Which biaxial strain in the (0001) plane yields a density of 10.3 g/cm³ (within 0.1 g/cm³) for Bi2O3 (P31c)? We answer with r2SCAN calculations in VASP. Runs are possible at -3.6, -2.4, -1.2 and 0 %, and at no other setting.

We start at 0 % and obtain 9.7 g/cm³.
We know that stretching a crystal usually lowers its density. With the current value too low, this points to -1.2 %, which yields 9.9 g/cm³.
A linear estimate puts the target at about -3.6 %. The closest available setting is -3.6 %, which yields 10.3 g/cm³.
We accept this result, since it falls within the tolerance around the target 10.3 g/cm³. The search ends after three runs.